The biaxial strain in the (001) plane at which SrTe (rock salt) reaches a target in-plane stress

Using PBEsol in VASP, we determine the biaxial strain in the (001) plane at which SrTe (rock salt) attains an in-plane stress of 1.322 GPa, to within 0.200 GPa. We compute this quantity only at -1.6, -0.8, +0.8 and +1.6 %.

At +0.8 %, the calculation yields 0.714 GPa.

With the current value too low, we turn to +1.6 %, because more stretching needs more tensile stress. This run yields 1.355 GPa.

This run satisfies the tolerance and completes the search.